## Searching crystals of space group Cm that contain carbon for a target Young's modulus

Which of 12 crystals of space group Cm that contain carbon reaches a Young's modulus of 209.81 GPa, within 10.00 GPa? We answer by computing candidates in turn with PET-OMat-S in UPET. The table gives the formation energy of the candidates, taken from earlier calculations.

```
candidate   formation energy (eV/atom)
Nb4VC2N3                       -0.7870
Hf5P2CN2                       -1.2260
Si3SnC2                         0.5498
Si7Ge8C                         0.1291
Si4Ge3SnC2                      0.2745
Nb3CrC2                        -0.3217
VSi5SnC5                        0.2030
TaNb3C2N2                      -0.7117
Nb3VC2N2                       -0.6508
Si3Ge4Sn2C                      0.2493
Si4SnC                          0.4217
Zr2Hf2CN3                      -1.6397
```

Earlier results for crystals of space group Cm that contain carbon show that a higher formation energy mostly goes with a lower Young's modulus. This trend guides the choice of candidates.

The first candidate is VSi5SnC5. Its Young's modulus comes out as 270.61 GPa. The result is too high. We therefore pick a crystal with a higher formation energy: Si3SnC2, at 0.5498 eV/atom. It gives 203.70 GPa. This lies within the tolerance, so this crystal is the one looked for.